## Reaching a target distance to the site's neighbours in SrSi2 (P4_132) by varying the share of Sr replaced by Ba

Goal: a distance to the site's neighbours of 3.2584 Å for SrSi2 (P4_132), within 0.0030 Å, by choosing the share of Sr replaced by Ba. Method: PET-OMAD-S, run in UPET. Only the settings 0, 6.25, 12.5 and 25 % are open to us.

We begin at 6.25 %. The result is 3.3075 Å. We are above the target. To learn the direction, a second run is needed. At 0 % it gives 3.2586 Å. That result is close enough to the target of 3.2584 Å. The search stops here.